The target is an ionisation energy of 5.214 eV, with a tolerance of 0.100 eV. There are 12 films with (001) faces to choose from. Each ionisation energy comes from a PBE calculation in GPAW. Before these calculations, all structures had been relaxed with PBEsol. Previously calculated values of the band gap are shown below. Each row is one candidate.

<table>
<tr><th>candidate</th><th>crystal structure</th><th>film</th><th>band gap (eV)</th></tr>
<tr><td>Si3Ge(001)</td><td>P2/m</td><td>6.7 Å, H-capped</td><td>1.1</td></tr>
<tr><td>HfGeO4(001)</td><td>I4_1/a</td><td>10.4 Å</td><td>3.8</td></tr>
<tr><td>BaO(001)</td><td>rock salt</td><td>8.4 Å</td><td>2.0</td></tr>
<tr><td>PbSe(001)</td><td>rock salt</td><td>15.2 Å</td><td>0.7</td></tr>
<tr><td>SiGeSn(001)</td><td>C2/m</td><td>5.3 Å, H-capped</td><td>1.4</td></tr>
<tr><td>BaLaHfBiO6(001)</td><td>–</td><td>9 Å, Bi at the surface</td><td>2.8</td></tr>
<tr><td>Ta2NbN5(001)</td><td>–</td><td>10 Å, Nb at the surface</td><td>1.2</td></tr>
<tr><td>Ta2VN5(001)</td><td>–</td><td>10 Å, V at the surface</td><td>1.0</td></tr>
<tr><td>SiGeO4(001)</td><td>P2_1</td><td>21.1 Å</td><td>2.9</td></tr>
<tr><td>ZnSiO3(001)</td><td>C2/m</td><td>11.0 Å</td><td>2.9</td></tr>
<tr><td>Zr3Hf2O10(001)</td><td>–</td><td>8 Å, Hf at the surface</td><td>3.1</td></tr>
<tr><td>SnF2(001)</td><td>P4_12_12</td><td>6.1 Å</td><td>2.9</td></tr>
</table>

The choice of candidate relies on earlier results for films with (001) faces. In those results, the ionisation energy is mostly higher where the band gap is larger.

The first crystal tried is PbSe(001), with an ionisation energy of 4.232 eV.

The value falls short of the target. The search moves to a larger band gap. SiGeSn(001) has 1.4 eV and gives 4.810 eV.

The linear estimate for the band gap is about 1.9 eV. Of the remaining crystals, BaO(001) is closest, at 2.0 eV. The value is 3.079 eV.

The result for BaO(001) moved away from the target, against the rule of thumb. So the band gap is not all that counts. The search goes on. Since the value is too low, the next candidate has a larger band gap: HfGeO4(001), with 3.8 eV. Result: 7.540 eV.

The value exceeds the target. The search moves to a smaller band gap. BaLaHfBiO6(001) has 2.8 eV and gives 5.242 eV.

This crystal meets the target. No further candidates were checked.